## Exercise: tuning the density of LiNbO2 (P6_3/mmc) through the share of O replaced by S

Exercise: find the share of O replaced by S for which the density of LiNbO2 (P6_3/mmc) equals 4.372 g/cm³ to within 0.040 g/cm³. We use r2SCAN, as implemented in VASP 6.6.1. The allowed settings are 0, 12.5, 50, 87.5 and 100 %, and no others.

The first run is at 0 %. It gives 5.759 g/cm³.

The first setting lies at the end of the range. Its value is too high. So the search continues on the one side that is left, with 12.5 %. This gives 5.435 g/cm³.

A straight line through the last two runs reaches the target at about 54 %. The nearest available setting is 50 %. It gives 4.659 g/cm³.

We are closer, but still short of the target. We push on to 100 % and get 4.298 g/cm³.

We draw a straight line through the last two results. It meets the target near 90 %. We run at 87.5 %, the closest setting, and get 4.389 g/cm³.

This is within the tolerance. The search ends here.